The aim of this series is to determine at which strain along [11-20] under uniaxial stress the uniaxial stress of Mo2TeSeS2 (P3m1) reaches −1.0 GPa, within 0.2 GPa. Calculations with rev-vdW-DF2 in VASP are used to answer this. It should be noted that results can be obtained only at -1, -0.5, +0.5 and +1 %.

The initial run was made at +0.5 % and produced 0.8 GPa. It is established that more stretching needs more tensile stress. Given that the value so far is too high, the next setting to examine is −0.5 %, and its result is −0.9 GPa. This lies within the tolerance of the target, and the search is concluded after two runs.